**A screen of crystals of three elements by Fermi velocity**

In this part we want to find which of 14 crystals of three elements has a Fermi velocity of 11.96 ×10⁵ m/s, within 0.30 ×10⁵ m/s. The Fermi velocity is calculated for one candidate at a time with LDA in GPAW 26.7.0.

We start from the mean nearest-neighbour distances of the candidates, which were calculated before:

```
candidate,mean nearest-neighbour distance (Å)
Ga2CuIr (Heusler),2.585
AlNiCu (Imm2),2.456
Al2CuRu (P4/mmm),2.542
YAlAg2 (Heusler),2.886
TiNbMo2 (Cmmm),2.667
LiIn2Rh (Heusler),2.755
TiAlAu2 (Heusler),2.743
YAu2Sn (Heusler),2.973
Al2CuRh (P4/mmm),2.546
CuAg2Sn (Heusler),2.770
HfTaN2 (P-6m2),2.189
Al2CuPt (P4/mmm),2.599
MgAlAg2 (Heusler),2.749
Fe2CoGe (F-43m),2.415
```

To pick candidates, we used a trend from earlier results for crystals of three elements. There, a larger mean nearest-neighbour distance mostly comes with a higher Fermi velocity.

The first candidate is AlNiCu, and its Fermi velocity comes out as 6.41 ×10⁵ m/s. The value is below the target, so we picked CuAg2Sn, which has a larger mean nearest-neighbour distance (2.770 Å). Its result is 12.03 ×10⁵ m/s. This crystal fits the target of 11.96 ×10⁵ m/s, and the search ends after two runs.